Goal: a formation energy of -0.991 eV/atom, within 0.100 eV/atom. Candidates: 12 crystals that contain tantalum. Method: r2SCAN in VASP 6.6.1, one candidate per run.

We already know the mean nearest-neighbour distance of every candidate from earlier calculations. Here they are.

| candidate | structure | mean nearest-neighbour distance (Å) |
|---|---|---|
| TaNbP2O10 | Pm | 1.692 |
| YTaNbAlO8 | P2 | 1.929 |
| TaWN2 | P3m1 | 1.969 |
| TaNbP2 | C2 | 2.532 |
| LuTaO4 | Imm2 | 1.993 |
| Ta3Nb3C4 | P3m1 | 2.178 |
| TaW3 | Fm-3m | 2.760 |
| Ca2TaAlO6 | P4/mmm | 2.037 |
| TaNbN2 | Pmm2 | 2.220 |
| Ta6CN2 | P-31c | 2.164 |
| Ta3GeSn2 | P3m1 | 2.702 |
| Ba3Ta2SnO9 | P6_3/mmc | 2.168 |

Among crystals that contain tantalum, earlier results link mean nearest-neighbour distance and formation energy: those with a larger mean nearest-neighbour distance mostly have a higher formation energy. This helps us pick.

For TaW3, the first candidate, the formation energy is -0.083 eV/atom. This is too high. So the next crystal should have a smaller mean nearest-neighbour distance. We take TaNbP2, with mean nearest-neighbour distance 2.532 Å. It gives -1.060 eV/atom. This is the crystal we wanted. It took two runs.